### Tuning the mean nearest-neighbour distance of Ga2SeS (single layer) through the share of Se replaced by Te

At which share of Se replaced by Te does the mean nearest-neighbour distance of Ga2SeS (single layer) come to 2.419 Å, within 0.003 Å? This is answered with calculations using LDA in VASP 6.6.1. At settings other than 0, 25, 50, 75 and 100 %, no runs could be done.

The first run, at 0 %, gives 2.372 Å.
With the first run at the limit of the range and its value too low, only the settings on the far side were left to try. 25 % came next and gave 2.387 Å.
A linear estimate from the last two runs puts the target at about 78 %, so the next run is at 75 %, the nearest setting available. It gives 2.420 Å.
The difference from the target is within the tolerance, and the search was complete after three runs.